**Searching crystals of space group Pnma for a given volume per atom**

Task: among 12 crystals of space group Pnma, identify one whose volume per atom is 13.98 Å³ to within 0.70 Å³. The volume per atom is obtained with LDA calculations in Quantum ESPRESSO, one crystal at a time. The mean atomic mass, already known for each candidate, is listed below.

```
candidate,mean atomic mass (u)
PbCl2,92.70
MgSiO3,20.08
PbI2,153.67
TiNiGe,59.73
YTiO3,36.95
PdSi,67.25
TiSi,37.98
NiGe,65.66
LaGe,105.77
LaCu,101.23
TiB,29.34
PbBr2,122.34
```

Earlier results suggest that, for crystals of space group Pnma, a higher mean atomic mass usually comes with a larger volume per atom, so we choose accordingly.

First, LaCu: 22.44 Å³. Since the value exceeds the target, we choose a lower mean atomic mass: TiNiGe (59.73 u), which gives 13.10 Å³. Linearly, the target corresponds to a mean atomic mass of about 63.64 u. Among the remaining crystals, NiGe, with 65.66 u, is nearest. It gives 12.71 Å³. NiGe does not follow the rule of thumb: its result lies further from the target. Other factors besides the mean atomic mass matter, and we continue. Since the value falls short of the target, we choose a higher mean atomic mass: PdSi (67.25 u), which gives 14.26 Å³. This is the crystal we were looking for, so the search ends here.